The target is a transverse speed of sound of 1.65 km/s ± 0.06 km/s for NaI (rock salt). The share of I replaced by H is varied, and each setting is evaluated with PBE in Quantum ESPRESSO. Only the settings 0, 25, 75 and 100 % can be used for the runs.

An initial calculation at 0 % resulted in 1.53 km/s.

A value that was too low was obtained with the first run, which used an extreme setting. Settings on one side only are left to be tried. 25 % was run next and yielded 1.69 km/s.

With 1.69 km/s at 25 %, the target is met, and the search ends after two runs.